Calculations at the PET-OMat-S level with UPET were used to find the biaxial strain in the (11-20) plane for which the mean nearest-neighbour distance of Ga2SbAs (R3m) equals 2.5436 Å to within 0.0010 Å. Runs can be performed only at the settings 0, +0.8, +1.6 and +2.4 %, and no intermediate values are accessible.

A value of 2.5728 Å resulted from the initial run at +2.4 %. The value obtained so far was too high. Since stretching a crystal usually moves its atoms apart, the search moved to +1.6 %, which gave 2.5630 Å. A straight line through the last two runs reaches the target at about +0.02 %. The nearest available setting, 0 %, gave 2.5439 Å. Agreement within the tolerance was thereby reached after three runs, and the search was ended.